Using UPET 0.3.1 with PET-OMat-S, I determine at which biaxial strain in the (0001) plane the density of AlCuO2 (R-3m) is 5.121 g/cm³, to within 0.010 g/cm³. My calculations are restricted to the settings -1.6, -0.8, 0, +0.8 and +1.6 %, so I cannot evaluate any value in between.

At 0 %, the first calculation yields 4.988 g/cm³. The last run left the value too low. Given that stretching a crystal usually lowers its density, the next setting should be −1.6 %. With it I get 5.125 g/cm³. The result lies within the tolerance. I end the search after two runs. Interpolating between the runs, I would expect exactly 5.121 g/cm³ at about −1.553 %.